This section searches 11 crystals of three elements for an electronic permittivity of 5.0 within 0.1, calculating one candidate after another with PBE in the unnamed plane-wave code.

Earlier calculations give the following values of band gap for the candidates.

| candidate | band gap (eV) |
|---|---|
| LaAgO2 (P6_3/mmc) | 2.9 |
| Ge2SiN4 (R3m) | 1.9 |
| GeSnF4 (C222_1) | 3.6 |
| ScAlP2 (P3m1) | 1.7 |
| ZrSi5N8 (I-4) | 3.3 |
| Sc2GaN3 (P3m1) | 2.0 |
| Tl3AsS3 (R3m) | 1.2 |
| KYS2 (R-3m) | 2.4 |
| PbZrO3 (P4mm) | 2.2 |
| Al5AsP4 (R3m) | 1.3 |
| HfGe5N8 (Pm) | 1.5 |

For crystals of three elements, earlier results indicate that the electronic permittivity is mostly lower where the band gap is larger. The search uses this as a guide.

1. Calculation begins with GeSnF4, which gives 3.0.
2. Too low. Next: KYS2, with a smaller band gap (2.4 eV). Result: 4.8.
3. A straight line through the last two results puts the target at a band gap of about 2.3 eV. Of the crystals left, PbZrO3 comes nearest, with 2.2 eV, and gives 6.0.

Outcome after three runs: no match. Expected range of band gap, from the results and the search rule: 2.2 eV to 2.4 eV. Untried candidates in this range: none. Closest result: KYS2, at 4.8.